Our question: which of 12 crystals that contain selenium has an effective electron mass of 0.27 mₑ, within 0.01 mₑ? We calculate the effective electron mass for one candidate at a time, with r2SCAN in the unnamed plane-wave code.

We already know the minimum direct gap of every candidate from earlier calculations. Here they are.

| candidate | structure | minimum direct gap (eV) |
|---|---|---|
| Cd5HgSe3S3 | P3m1 | 0.6 |
| Sr3SnSe | P3m1 | 0.9 |
| Zn2TeSe | I-42d | 1.7 |
| ZnHgSe2 | Pna2_1 | 0.5 |
| Cd5Te4Se | R3m | 0.8 |
| Ga3CuP2Se2 | P-4m2 | 0.8 |
| Cd2PbSe3 | P3m1 | 1.4 |
| AlCd2AgSe4 | I-42m | 1.3 |
| NaLiIn2Se4 | C222_1 | 2.0 |
| Al3AuAs2Se2 | P-4m2 | 1.0 |
| Cd6Te3Se2S | P3m1 | 0.6 |
| Zn3Cd2Te3Se2 | R3m | 0.7 |

For crystals that contain selenium, past results show a trend. When the minimum direct gap is larger, the effective electron mass is mostly larger as well. We let this guide the search.

1. First up: Cd6Te3Se2S. We get an effective electron mass of 0.10 mₑ.
2. To bring the value up, the next candidate has a larger minimum direct gap: Zn2TeSe (1.7 eV). The result is 0.12 mₑ.
3. With the result below the target, the search moved to NaLiIn2Se4, whose minimum direct gap is larger at 2.0 eV, and obtained 0.27 mₑ.

This crystal is the one we were looking for.